## Screening films with (10-10) faces for a target surface energy

Among 11 films with (10-10) faces, the aim is to find one whose surface energy is 0.8 J/m², within 0.1 J/m². Each candidate is calculated in turn with PBE using GPAW 26.7.0. The candidates and their mean nearest-neighbour distance, as found in earlier calculations, are as follows.

| candidate | crystal structure | film | mean nearest-neighbour distance (Å) |
|---|---|---|---|
| Al(10-10) | hcp | 9.9 Å | 2.8009 |
| Cu3Sn(10-10) | P6_3/mmc | 9.7 Å | 2.5893 |
| NbC(10-10) | P6_3/mmc | 6.4 Å | 2.0948 |
| GaInS3(10-10) | R32 | 3.7 Å | 2.3936 |
| InTe(10-10) | NiAs type | 11.2 Å | 3.0693 |
| Li5Bi(10-10) | R32 | 6.1 Å | 2.8313 |
| NiCu(10-10) | R-3m | 3.6 Å | 2.4159 |
| BP(10-10) | wurtzite | 11.1 Å | 1.9230 |
| TaNb2C3(10-10) | P-3m1 | 5.5 Å | 2.0530 |
| ZrTaB2(10-10) | R-3m | 4.8 Å | 2.0949 |
| TiTaB2(10-10) | R-3m | 4.7 Å | 2.2002 |

For films with (10-10) faces, earlier results suggest that the surface energy is mostly lower where the mean nearest-neighbour distance is larger. The choice of candidates follows this trend.

1. The first candidate is NbC(10-10), with a surface energy of 2.0 J/m².
2. That is too high, so a crystal with a larger mean nearest-neighbour distance comes next: NiCu(10-10), whose mean nearest-neighbour distance is 2.4159 Å. It gives 1.9 J/m².
3. Since the value is too high, the search turns to a larger mean nearest-neighbour distance, choosing Al(10-10) (2.8009 Å). It gives 0.8 J/m².

That matches the target of 0.8 J/m², and the search stops with this crystal.